The question addressed is at which biaxial strain in the (001) plane the minimum direct gap of Ga2AsP (Pmn2_1) comes to 0.78 eV, within 0.02 eV. It is answered with LDA+SOC calculations in GPAW 26.7.0. The geometries used here were obtained from an earlier relaxation with r2SCAN. Runs are possible only at the following settings: -2, -1, 0, +1 and +2 %.

At 0 %, a value of 0.86 eV is obtained in the first run. The value lies above the target. To establish the direction, a further run is made at +1 %, which gives 0.77 eV. The result is close enough to 0.78 eV, so the search is ended. In total, two runs were made.